Out of 11 crystals of space group P3m1, we want one whose c-axis lattice thermal conductivity at 300 K comes to 33.6 W/(m K), with a tolerance of 2.0 W/(m K). The c-axis lattice thermal conductivity at 300 K is computed with PET-OMAD-S+D3(BJ) in UPET 0.3.1, one candidate after another.

The following table gives the known mean atomic mass for each candidate.

```
candidate	mean atomic mass (u)
ScAl2N3	23.5
AlGaIn4As6	83.8
Al2GaN3	27.6
Zn3SeS2	56.5
Al2InN3	35.1
Al2GaP3	36.1
AlGaIn4P6	61.8
GaAlP2	39.7
MgCdS2	50.2
MgZnHgS3	64.4
AlGaIn4N6	53.3
```

The choice is guided by what earlier results show for crystals of space group P3m1: where the mean atomic mass is higher, the c-axis lattice thermal conductivity at 300 K is mostly lower.

Our first candidate, Al2GaN3, gives a c-axis lattice thermal conductivity at 300 K of 91.0 W/(m K).

Since the result is too high, the next candidate should have a higher mean atomic mass. We take MgZnHgS3 (64.4 u) and get 0.4 W/(m K).

A linear estimate from the last two results points to a mean atomic mass of roughly 50.9 u. The closest candidate left is MgCdS2, at 50.2 u, which gives 7.5 W/(m K).

That is too low, so we move to a crystal with a lower mean atomic mass: Al2GaP3, at 36.1 u. It gives 33.8 W/(m K).

With this result, the crystal we were after has been found.